Screening crystals of space group Fm-3m by maximum zone-centre phonon frequency without LO shift

Our target is a maximum zone-centre phonon frequency without LO shift of 715.3 cm⁻¹, with a tolerance of 10.0 cm⁻¹, somewhere among 9 crystals of space group Fm-3m. We calculate the candidates one by one with r2SCAN in the unnamed plane-wave code. We start from the volume per atom of the candidates, taken from earlier calculations and collected in the table below.

| candidate | volume per atom (Å³) |
|---|---|
| Cs2ScAgCl6 | 28.686 |
| Sr2ZrPbO6 | 14.636 |
| K2TaBiO6 | 13.495 |
| Sr6ZrO8 | 17.404 |
| Tl2SiF6 | 16.711 |
| Ba2TaAlO6 | 12.674 |
| Sr2TaAlO6 | 11.804 |
| Sr2HfSiO6 | 11.588 |
| K2TaSbO6 | 12.548 |

Among crystals of space group Fm-3m, a larger volume per atom has mostly gone with a lower maximum zone-centre phonon frequency without LO shift in earlier results, and the search uses this to choose the next candidate.

We start with Sr2ZrPbO6, which gives 808.6 cm⁻¹. Too high, so we choose a larger volume per atom. The next candidate is Tl2SiF6 (16.711 Å³), which gives 714.1 cm⁻¹. This is the crystal the search was looking for.